## Selecting among crystals that contain titanium by effective hole mass

Among 13 crystals that contain titanium, the search looks for one with an effective hole mass of 1.503 mₑ, within 0.060 mₑ. Each candidate is calculated separately with r2SCAN in the unnamed plane-wave code.

The following table lists the band gap for each candidate, taken from earlier calculations.

```
candidate	structure	band gap (eV)
Ti4Pd3PtGe4	P-43m	0.72
BaZrTi2O7	Imma	2.87
Zr3TiCo4Sb4	P-43m	1.13
RbLuTi2O6	Amm2	2.80
TiZn2GeO6	R3	3.01
TiSi2O6	C222	4.70
Ti2AlNi2P	R3m	0.52
HfTi2SiO8	Pm	2.17
Ca2TiSnO6	Pmm2	3.36
Ti2Pt2SiGe	P-4m2	1.07
SrTiSnPbO6	Pmm2	3.16
ZrTiCo2P2	P-4m2	1.29
TiSiS4	I4_1/amd	1.00
```

The choice of candidate follows a trend from earlier results for crystals that contain titanium: where the band gap is larger, the effective hole mass is mostly larger as well. First calculated is Ti2AlNi2P. Its effective hole mass comes out as 0.818 mₑ. Since the value is below the target, a crystal with a larger band gap is chosen next. This is ZrTiCo2P2, at 1.29 eV, and it gives 1.060 mₑ. Linear estimate from the last two results: a band gap of about 2.70 eV. Nearest candidate left: RbLuTi2O6, with 2.80 eV, giving 1.508 mₑ. The result is close enough to the target, and the search stops at this crystal.